Which of 9 crystals of space group Fm-3m that contain tellurium reaches a density of 4.758 g/cm³ within 0.200 g/cm³? I address this with PBE calculations in the unnamed plane-wave code, one candidate after another. Each candidate's mean atomic mass is known in advance, as listed in the following table.

\begin{tabular}{lr}
\hline
candidate & mean atomic mass (u) \\
\hline
BeTe6Br & 106.8 \\
SnTe3 & 125.4 \\
MoTe2 & 117.0 \\
WTe3 & 141.7 \\
Mg7Te & 37.2 \\
WTe2 & 146.3 \\
SiTe3 & 102.7 \\
HfMoTe6 & 130.0 \\
Sc3Te & 65.6 \\
\hline
\end{tabular}

For crystals of space group Fm-3m that contain tellurium, earlier results indicate that the density is mostly higher where the mean atomic mass is higher. This guides my choice.

I begin with SnTe3 and find a density of 7.231 g/cm³.

With the result above the target, I move to SiTe3, whose mean atomic mass of 102.7 u is lower. The calculation gives 6.611 g/cm³.

Too high. A crystal with a lower mean atomic mass comes next, namely Sc3Te at 65.6 u, which gives 4.783 g/cm³.

This crystal is the one sought, as its value is close enough to 4.758 g/cm³ to meet the tolerance.